At which pressure does Li2O (antifluorite) have a band gap of 9.337 eV, within 0.006 eV? This is determined with GLLB-SC calculations in GPAW. Geometries come from an earlier relaxation with r2SCAN. Only the following settings are available for runs: 0, 1.5, 3, 4.5 and 6 GPa.

At 6 GPa, the result is 9.363 eV. The first run already used a setting at the end of the range, and its value came out too high. That leaves only the settings on one side of it, so the next run uses 3 GPa. It gives 9.309 eV. The last two runs, joined by a straight line, meet the target at roughly 4.6 GPa. The next run is at 4.5 GPa: 9.337 eV. The result lies within the tolerance, and no further runs are needed.

The table gives every run from the preceding steps, ordered as they were performed.

| pressure (GPa) | band gap (eV) |
|---|---|
| 6 | 9.363 |
| 3 | 9.309 |
| 4.5 | 9.337 |